Setting the volume per atom of NaBiS2 (I4_1/amd) by adjusting the share of S replaced by Se

The volume per atom of NaBiS2 (I4_1/amd) should come to 25.1 Å³, within 0.1 Å³. Runs with LDA in VASP 6.6.1 search for the share of S replaced by Se that gives it. Settings are limited to 0, 25, 50, 75 and 100 %.

Starting at 25 % gives 22.9 Å³.

That is too low, and one run does not show which way to go, so a second run follows at 50 %: 23.6 Å³.

The step helped but was too small, so 75 % is tried next and gives 24.4 Å³.

The linear estimate from the last two runs is about 97 %, so the next run is at 100 %, the nearest setting: 25.1 Å³.

The target, 25.1 Å³, is reached within tolerance, so the search ends here after four runs.